Here the task was to find, among 11 crystals that contain germanium, a crystal with a band gap of 0.47 eV (tolerance 0.10 eV). We worked through them one by one with revPBE calculations in ABINIT. All the crystal structures had been relaxed beforehand with PBE, and those were the structures the calculations used. For every candidate the mean atomic mass was on hand from the start, listed in the table below.

| candidate | structure | mean atomic mass (u) |
|---|---|---|
| SiGe | Imm2 | 50.36 |
| Zr2HfGeO8 | Cm | 46.80 |
| Ge2SnPb | R3m | 117.79 |
| Mg2GeSnO6 | R3 | 33.59 |
| PdGe | Pnma | 89.53 |
| HfSi2GeO8 | I-4m2 | 36.27 |
| Cs2GeSnI6 | P4/m | 121.86 |
| PdPtGe2 | Pmc2_1 | 111.69 |
| Mg2SiGeN4 | Pc | 25.67 |
| SiGe2Pb | R3m | 95.14 |
| Mg4SiGe2SnN8 | P1 | 31.33 |

For crystals that contain germanium, earlier results suggested that when the mean atomic mass was higher, the band gap was mostly smaller. That steered the choice.

The search began with Ge2SnPb, at 0.00 eV. It was too low, so we went for a crystal with a lower mean atomic mass. That was PdPtGe2, at 111.69 u, and it came out at 0.00 eV. That was too low, so the next crystal had a lower mean atomic mass. It was SiGe2Pb, with 95.14 u, and it gave 0.00 eV. Since the result was below the target, we moved to a lower mean atomic mass and took SiGe (50.36 u), which gave 0.40 eV. So this crystal was the one, and the search ended.